The thickness of a film with (10-10) faces at which AlN (wurtzite) reaches a target electron affinity

At which thickness of a film with (10-10) faces does the electron affinity of AlN (wurtzite) come to 2.658 eV, within 0.010 eV? Calculations with PBE+D3 in SIESTA are used to answer this. The structures used had previously been relaxed with LDA. Calculations are available only at the following settings: 5.4, 10.7, 16.1 and 21.4 Å.

The search begins at 5.4 Å, which gives 2.913 eV. The search proceeds to 10.7 Å and obtains 2.754 eV. This follows from the first run, made at the edge of the range, having returned too high a value, which left only one side to explore. The step was in the right direction but fell short. A run further on, at 16.1 Å, yields 2.658 eV. This value is acceptable, being within the tolerance, and the search concludes with three runs in all.